Finding the share of Ba replaced by Ca at which Ba3BiN (Pm-3m) reaches a wanted volume per atom

Using UPET with PET-OMAD-S, we search for the share of Ba replaced by Ca at which the volume per atom of Ba3BiN (Pm-3m) equals 26.448 Å³, allowing 0.500 Å³. Runs can be performed at 0, 33.3, 66.7 and 100 %, but not at any intermediate setting.

The first calculation, at 33.3 %, yields 29.931 Å³. The value is above the target. A second run at 66.7 % is needed to find the direction, and gives 26.625 Å³. This matches the target of 26.448 Å³ within the tolerance, so the search ends.